Matching a target surface energy within films that contain indium

I looked for a crystal among 12 films that contain indium whose surface energy is 0.532 J/m², allowing 0.080 J/m² either way, using PET-MAD-S 1.6 in UPET 0.3.1 on one candidate at a time.

Earlier calculations give the following mean nearest-neighbour distance for the candidates:

```json
[
  {"candidate": "In3SbAsP(010)", "crystal structure": "Imm2", "film": "8.7 Å", "mean nearest-neighbour distance (Å)": 2.619},
  {"candidate": "YIn2N3(10-10)", "crystal structure": "P-3m1", "film": "5.9 Å", "mean nearest-neighbour distance (Å)": 2.154},
  {"candidate": "Ga3In2P5(010)", "crystal structure": "Cm", "film": "8.0 Å", "mean nearest-neighbour distance (Å)": 2.377},
  {"candidate": "In5Sb2As2P(11-20)", "crystal structure": "R3m", "film": "8.9 Å", "mean nearest-neighbour distance (Å)": 2.652},
  {"candidate": "Al2In2As3P(010)", "crystal structure": "Cm", "film": "10.2 Å", "mean nearest-neighbour distance (Å)": 2.458},
  {"candidate": "AlGa2InP4(010)", "crystal structure": "Cm", "film": "5.9 Å", "mean nearest-neighbour distance (Å)": 2.351},
  {"candidate": "AlInP2(110)", "crystal structure": "I-42d", "film": "8.0 Å", "mean nearest-neighbour distance (Å)": 2.387},
  {"candidate": "Sc2InN3(001)", "crystal structure": "Immm", "film": "19.2 Å", "mean nearest-neighbour distance (Å)": 2.196},
  {"candidate": "Al2In3P5(11-20)", "crystal structure": "R3m", "film": "8.2 Å", "mean nearest-neighbour distance (Å)": 2.428},
  {"candidate": "TiNbInC(11-20)", "crystal structure": "P-6m2", "film": "6.3 Å", "mean nearest-neighbour distance (Å)": 2.288},
  {"candidate": "InAu3(100)", "crystal structure": "Pmmn", "film": "7.1 Å", "mean nearest-neighbour distance (Å)": 2.941},
  {"candidate": "In3Sb2As(11-20)", "crystal structure": "P3m1", "film": "4.5 Å", "mean nearest-neighbour distance (Å)": 2.696}
]
```

The choice is guided by earlier results for films that contain indium, where a larger mean nearest-neighbour distance has mostly come with a lower surface energy.

For Al2In2As3P(010), the first candidate, I get 0.663 J/m². To bring the value down I go to a larger mean nearest-neighbour distance: In3SbAsP(010) at 2.619 Å gives 0.533 J/m². That matches the target of 0.532 J/m², so the search ends here after two runs.